## Search for the biaxial strain in the (0001) plane at which BiSbTe2S (R3m) reaches a set strain normal to the plane

At which biaxial strain in the (0001) plane does the strain normal to the plane of BiSbTe2S (R3m) come to −1.03 %, within 0.20 %? I settle this with LDA calculations in SIESTA. The protocol allows runs at -2, -1, +1 and +2 % and at no other settings.

My first calculation is at −2 %, with a result of 2.23 %.

The result so far is too high. Since a crystal that is stretched in a plane usually gets thinner across it, I move to +1 %, which gives −1.13 %.

The run at +1 %, with −1.13 %, meets the target of −1.03 %. The search is finished after two runs.

Interpolating between the runs, I would expect exactly −1.03 % at about +0.91 %.